The task is to find the share of Na replaced by Li that brings the volume per atom of Na3Sb (P6_3/mmc) to 22.8 Å³. A deviation of up to 0.5 Å³ is accepted. We use PBEsol in VASP. Only the settings 0, 33.3, 66.7, 83.3 and 100 % are available for runs.

We start at 0 %. The result is 29.0 Å³.

The search started from an extreme setting. That run gave a value that was too high. All remaining settings therefore lie on one side. The next choice was 66.7 %, which gave 22.6 Å³.

This is within the tolerance, and the search ends.